**Ni (bcc): finding the pressure that gives a chosen Fermi velocity**

The task is to find the pressure that gives Ni (bcc) a Fermi velocity of 2.978 ×10⁵ m/s, to within 0.007 ×10⁵ m/s. The Fermi velocity is calculated with WC in Quantum ESPRESSO. The structures used here come from an earlier relaxation with LDA. The settings open to calculation are 0, 2.5, 5 and 10 GPa.

The first run, at 10 GPa, gives 3.100 ×10⁵ m/s. The opening run sat at one end of the range of settings. Its value is too high. This leaves only the settings on one side. The search continues with 5 GPa, which yields 3.033 ×10⁵ m/s. By a linear estimate, the target lies at about 0.9 GPa. The closest setting we can use is 0 GPa, which gives 2.962 ×10⁵ m/s. The target lies between the results at 0 GPa and 5 GPa. The next run is therefore at 2.5 GPa, between the two, and gives 2.998 ×10⁵ m/s. The settings 0 GPa and 2.5 GPa are neighbours in the list of those available. The target of 2.978 ×10⁵ m/s lies between their results. Neither result falls within the tolerance. The closer of the two is 0 GPa, with 2.962 ×10⁵ m/s. A straight line between the two results reaches the target at about 1.1 GPa.